**Biaxial strain in the (0001) plane as a route to a target density in Bi3SbTe6 (R3m)**

The question here is the biaxial strain in the (0001) plane at which Bi3SbTe6 (R3m) attains a density of 7.794 g/cm³, within 0.005 g/cm³, and it is answered by calculations with LDA in CP2K 2026.2. Runs could be performed at -1.5, -1, -0.5 and 0 % and at no other settings.

Starting at 0 %, the value obtained is 7.690 g/cm³. Here the value was too low, and stretching a crystal usually lowers its density. The next setting chosen on that basis was -0.5 %, giving 7.724 g/cm³. On a straight line through the two latest results, the target falls at about -1.53 %, and the run at -1.5 %, the nearest available setting, gives 7.795 g/cm³. The result falls within the tolerance, which concluded the search.